# Search over strain along [001] under uniaxial stress for a target volume per atom in ZrSnS4 (P-4m2)

At which strain along [001] under uniaxial stress does the volume per atom of ZrSnS4 (P-4m2) come to 22.897 Å³, within 0.010 Å³? We answer this with calculations using PBEsol in VASP. Runs are possible only at -3, -2, -1 and 0 %, and the search therefore stays within this set.

The first run, at -2 %, gives 22.800 Å³. So far the value is too low. We know that stretching a crystal usually gives it more volume. The next run therefore uses 0 % and returns 22.998 Å³.

From a linear estimate through the last two points, the target lies at about -1.0 %. At the nearest setting, -1 %, we find 22.898 Å³. The result meets the target of 22.897 Å³ within the tolerance, so the search stops here.